We look for a crystal with an effective hole mass of 0.18 mₑ, within 0.03 mₑ, among 14 crystals that contain selenium. Each candidate is calculated separately with PBE+D3(BJ), using GPAW.

Previous calculations supply the minimum direct gap of all candidates, as shown in the table below.

| candidate | structure | minimum direct gap (eV) |
|---|---|---|
| Ta2Se5 | Pmmn | 0.80 |
| ZrHf3Se2S6 | Cm | 0.42 |
| Bi4Te3Se2S | Pm | 0.60 |
| GaIn3Se4 | P2_1/m | 0.40 |
| In3SbSe4S2 | Cm | 0.67 |
| Ga6In6TeSe9S2 | P31m | 0.57 |
| Mo4TeSe6S | Pm | 1.00 |
| MgHg2SeS2 | I-4m2 | 0.35 |
| Zn2SeS | P-4m2 | 1.65 |
| ScSbTe2Se | Cm | 0.46 |
| Zr2Hf2Se3S5 | Cm | 0.45 |
| ZrHf2Se4S2 | Cm | 0.63 |
| Mo4SeS7 | P3m1 | 1.22 |
| Hf4Se5S3 | Cm | 0.39 |

Earlier results for crystals that contain selenium show that those with a larger minimum direct gap mostly have a larger effective hole mass. This trend guides the choice of the next candidate. The first calculation, for In3SbSe4S2, yields an effective hole mass of 0.54 mₑ. To bring the value down toward the target, we move to a smaller minimum direct gap with MgHg2SeS2, whose minimum direct gap is 0.35 eV. Its result is 0.16 mₑ. This crystal meets the requirement, and the search is complete after two runs.